### Finding a target minimum optical phonon frequency among crystals of space group Pmm2

We now ask which of 16 crystals of space group Pmm2 has a minimum optical phonon frequency of 118.8 cm⁻¹, within 4.0 cm⁻¹. The minimum optical phonon frequency is calculated with PET-OMat-S in UPET, one candidate at a time.

Earlier calculations provide the bulk modulus of every candidate, which we collect here.

| candidate | bulk modulus (GPa) |
|---|---|
| Mn4Fe3CoPt4 | 153.5 |
| TiWGe2 | 154.9 |
| TiTaSi2 | 123.3 |
| Ga4In4Sb5As3 | 43.9 |
| Sc2ZrNbAg4 | 92.4 |
| Mg2Hg2Te3S | 36.3 |
| Cu2AgIr | 150.7 |
| Nb4AsP3 | 176.3 |
| Ga2InBSb4 | 49.5 |
| Fe3Ni4Pd2Pt3 | 80.0 |
| Nb3Cr3Ga2 | 159.9 |
| Co3Ni2Ru3 | 206.2 |
| ZnHgTeSe | 42.3 |
| In3Cu4Sn | 67.6 |
| Zr3HfC2N2 | 231.5 |
| Zr4SiGe3 | 101.8 |

In earlier results for crystals of space group Pmm2, crystals whose bulk modulus is higher mostly have a minimum optical phonon frequency that is higher. This gives us a reasonable order in which to try the candidates.

1. For In3Cu4Sn, the first crystal we calculate, the minimum optical phonon frequency is 46.5 cm⁻¹.
2. That lies below the target, so we look for a higher bulk modulus. The choice is Co3Ni2Ru3, whose bulk modulus is 206.2 GPa, and the result is 74.5 cm⁻¹.
3. The result is below the target. We therefore choose a candidate with a higher bulk modulus, namely Zr3HfC2N2 at 231.5 GPa, and obtain 121.3 cm⁻¹.

Since this falls within the tolerance, this crystal is the answer, found after three runs.